# The maximum zone-centre phonon frequency without LO shift of crystals that contain molybdenum: looking for a target value

Which of 8 crystals that contain molybdenum has a maximum zone-centre phonon frequency without LO shift of 352.82 cm⁻¹, within 20.00 cm⁻¹? To find out, the maximum zone-centre phonon frequency without LO shift was calculated for one candidate after another with MACE-MPA-0 in MACE 0.3.16.

The table below lists the volume per atom of each candidate, taken from earlier calculations.

```
candidate  structure  volume per atom (Å³)
TiNbMo2         P2/m                 16.44
NiRuMo          C2/m                 13.48
TiAl4Mo         Amm2                 15.39
Al2MoB2         Imm2                 12.29
CoMoSi4         Cmme                 12.70
Ta5CoMo4      P4/mmm                 16.40
TiRuMo2N4       P3m1                  9.81
MoC2          I4/mmm                  9.18
```

Previous results indicate that, for crystals that contain molybdenum, those with a larger volume per atom tend to have a lower maximum zone-centre phonon frequency without LO shift. I used this to select the candidates.

For the first candidate, Ta5CoMo4, the maximum zone-centre phonon frequency without LO shift is 226.43 cm⁻¹. The result falls short of the target, so TiAl4Mo was chosen for its smaller volume per atom (15.39 Å³). It gives 345.06 cm⁻¹. Since this is within the tolerance, the search ended here with the crystal that was being looked for, having needed two runs.